## Which biaxial strain in the (001) plane yields the wanted in-plane stress in FePd3 (Cu3Au type)

Which biaxial strain in the (001) plane gives FePd3 (Cu3Au type) an in-plane stress of 1.9 GPa? A deviation of up to 0.4 GPa is accepted. The in-plane stress is calculated with PET-OMat-S in UPET. Calculations can be done for -2.4, -1.2, +1.2 and +2.4 % and for no other setting.

The first run, at −1.2 %, gives −2.2 GPa. The value so far is too low. Since more stretching needs more tensile stress, the next setting is +1.2 %. It gives 2.0 GPa. Close enough to the target of 1.9 GPa. The search ends after two runs. By interpolation, the exact target of 1.9 GPa lies at about +1.14 %.